Target: transverse strain of ZrTa2C3 (I4/mmm) equal to 0.38 % (tolerance 0.08 %). Varied: strain along [100] under uniaxial stress. Method: SevenNet-0, SevenNet 0.13.0. The permitted settings are -2.4, -1.2, +1.2 and +2.4 %. No other values can be requested.

A first calculation at -2.4 % gives 0.81 %.
The current value is too high. Since a crystal that is stretched in one direction usually shrinks across it, the next setting is +1.2 %, which gives -0.40 %.
A straight line through the last two runs reaches the target at about -1.1 %. The nearest available setting is -1.2 %, which gives 0.40 %.
This is within the tolerance, and the search ends.